# Mean nearest-neighbour distance of GeC (R-3m) as a function of biaxial strain in the (0001) plane

Using Quantum ESPRESSO 7.5 with PBEsol, we search for the biaxial strain in the (0001) plane that brings the mean nearest-neighbour distance of GeC (R-3m) to 1.757 Å within 0.002 Å. Calculations are available only at -2.4, -1.2, 0, +1.2 and +2.4 %.

The run at 0 % returns 1.778 Å. Because stretching a crystal usually moves its atoms apart, a value that is too high points to -1.2 %. It gives 1.768 Å. A linear estimate from the last two runs points to about -2.5 %. We run the nearest setting, -2.4 %, and obtain 1.758 Å. The result lies within tolerance, so the search stops after three runs.